Question: which of 9 crystals of space group P4mm has a formation energy of -0.401 eV/atom, within 0.080 eV/atom? The formation energy is calculated for one candidate at a time, with SevenNet-l3i5 in SevenNet.

The table below gives the mean nearest-neighbour distance of the candidates as found in earlier calculations.

```
candidate     mean nearest-neighbour distance (Å)
BaPd2AsP                                   2.6547
Mn3GaCo3Pb                                 2.4866
CrFeCu2Sb2                                 2.6738
Ba2TiSnO6                                  2.1584
TiPbTeO2                                   2.2374
TiPbSeO2                                   2.1839
Ti2Al5Ni2Rh5                               2.5859
Al4CoNi2Pt                                 2.5015
TiPbSO2                                    2.1496
```

For crystals of space group P4mm, earlier results link a larger mean nearest-neighbour distance with a higher formation energy in most cases. Candidates are picked with this in mind.

1. Starting with TiPbSO2, the formation energy comes out at -1.847 eV/atom.
2. The result lies below the target. The next candidate therefore has a larger mean nearest-neighbour distance: Mn3GaCo3Pb, at 2.4866 Å, which gives 0.172 eV/atom.
3. Since the value is too high, a crystal with a smaller mean nearest-neighbour distance is chosen next. This is TiPbTeO2, with 2.2374 Å, and it gives -1.659 eV/atom.

Search ends without a match. From the results so far and the rule guiding the search, the wanted crystal should have a mean nearest-neighbour distance between 2.2374 Å and 2.4866 Å, but none of the untried candidates falls in that range. Closest result: Mn3GaCo3Pb, with 0.172 eV/atom. Total: three runs.